This section determines the biaxial strain in the (010) plane at which the band gap of Hf2GeSnO8 (Cmmm) equals 1.66 eV to within 0.03 eV, using PBEsol calculations in VASP. Within the present scheme, calculations are possible exclusively at -1.5, -0.75, 0, +0.75 and +1.5 %.

The initial run is made at 0 % and yields 1.93 eV. The value exceeds the target. Since one run does not indicate the direction of change, a second calculation is made at -0.75 %. It gives 2.06 eV.

A linear estimate from the last two runs gives about +1.56 %. Since +1.5 % is the nearest available setting, it is used next, yielding 1.67 eV. Since this is within the tolerance, the search terminates here, having required three runs.